Among 9 crystals that contain barium, we want the one whose Young's modulus lies within 6.0 GPa of 58.0 GPa. We calculate the Young's modulus for one candidate at a time with PBEsol, using the unnamed plane-wave code.

From earlier calculations, the volume per atom of each candidate is already known:

| candidate | structure | volume per atom (Å³) |
|---|---|---|
| BaInBO3F2 | P-62c | 13.1 |
| Ba2InOsO6 | Fm-3m | 13.8 |
| Ba3MoO6 | C2/m | 16.5 |
| BaSrAgSbO6 | I-4 | 13.9 |
| BaSrZr2O6 | Pmm2 | 14.4 |
| RbKBa6 | P-6m2 | 62.9 |
| BaZrS3 | Pnma | 23.5 |
| BaAuSi2Ge | I4mm | 20.8 |
| Ba2ZnAsN | P2_1/m | 25.2 |

Earlier results for crystals that contain barium show that those with a larger volume per atom mostly have a lower Young's modulus. We use this to guide the choice of the next candidate.

Run 1: BaSrZr2O6, giving 206.8 GPa. To bring the value down toward the target, we try a larger volume per atom. RbKBa6, at 62.9 Å³, gives 8.4 GPa. Since the value is too low, the next choice is Ba2ZnAsN, whose volume per atom of 25.2 Å³ is smaller. It yields 62.0 GPa. That result is within the tolerance, so this crystal is the one sought.